The question for Sc2GaPt8Sb (R3m) is which pressure puts its volume per atom at 17.066 Å³, allowing 0.050 Å³ either way. We find out with PBEsol calculations in VASP. Calculations were possible only at 0, 3, 6 and 12 GPa.

At 0 GPa, the first calculation gives 17.366 Å³.

The value so far is too high. Since pressure lowers the volume per atom, the next setting should lie on the side that corrects this, so we try 6 GPa, which gives 16.778 Å³.

A linear estimate from the last two runs puts the target near 3.1 GPa, so we run at 3 GPa, the closest setting available, and get 17.057 Å³.

The result is within the tolerance, so the search is complete after three runs in total.